LiCu2P2 (I4/mmm): locating the strain along [001] under uniaxial stress that yields a chosen mean nearest-neighbour distance

The aim is to find the strain along [001] under uniaxial stress that brings the mean nearest-neighbour distance of LiCu2P2 (I4/mmm) to 2.3910 Å, within a tolerance of 0.0007 Å. The calculations are carried out with PET-OMat-S in UPET. It should be recorded that runs were possible at -1.2, 0, +1.2 and +2.4 % and at no other settings.

Starting at 0 %, the calculation yielded 2.3868 Å. The present result is too low, and because stretching a crystal usually moves its atoms apart, the appropriate side of the range is clear. The next run, at +2.4 %, returned 2.3965 Å. The last two results, joined by a straight line, indicate roughly +1.0 %. At +1.2 %, the closest setting, the result was 2.3913 Å. The target is thus met within the tolerance, and the search concludes.